For AlP (zinc blende), the volume per atom required to bring the pressure to −10.0 GPa, within 0.4 GPa, was established by a series of RPBE+D3(BJ) calculations with the unnamed code. No runs are possible at settings other than 19.437, 19.841, 20.246, 21.056 and 21.461 Å³.

At 19.437 Å³, a value of −3.0 GPa was obtained. The value obtained so far was too high. Since a smaller volume means a higher pressure, the search moved to 20.246 Å³, which gave −6.2 GPa. A linear estimate based on the last two results places the target near 21.21 Å³. The closest available setting is 21.056 Å³, at which −8.9 GPa was obtained. Linear estimation from the last two runs gives approximately 21.39 Å³. The calculation was therefore performed at 21.461 Å³, the nearest setting available, and gave −10.0 GPa. This result agrees with the target within the tolerance, so that no further runs were required.

The table below gives all of the preceding runs, arranged in the order of their execution.

| volume per atom (Å³) | pressure (GPa) |
|---|---|
| 19.437 | −3.0 |
| 20.246 | −6.2 |
| 21.056 | −8.9 |
| 21.461 | −10.0 |